I want to know at which biaxial strain in the (001) plane the density of Sr2HfTiO6 (P4/m) reaches 6.43 g/cm³, within 0.01 g/cm³. I answer this with PBE calculations in VASP. The available runs cover -1.5, -0.75, 0, +0.75 and +1.5 % and nothing in between.

The first run, at 0 %, gives 6.30 g/cm³.

With the value too low, I used what is known from physics: stretching a crystal usually lowers its density. That pointed me to -1.5 %, and the run gave 6.43 g/cm³. This lies close enough to the target of 6.43 g/cm³, and I stopped after two runs.